The question here is what strain along [110] under uniaxial stress brings the uniaxial stress of CaSn3 (Cu3Au type) to −0.8 GPa, to within 0.1 GPa. Calculations with r2SCAN in VASP 6.6.1 answer it. The settings we could run are -2, -1, +1 and +2 %. Nothing in between was computed.

Run 1 at −2 % comes out at −1.6 GPa. More stretching needs more tensile stress. Given that the value is too low, +1 % is the sensible next setting, and it gives 0.7 GPa.

A straight line through the last two runs reaches the target at about −1.0 %. The nearest available setting is −1 %, which gives −0.8 GPa. Close enough to the target of −0.8 GPa. Done after three runs.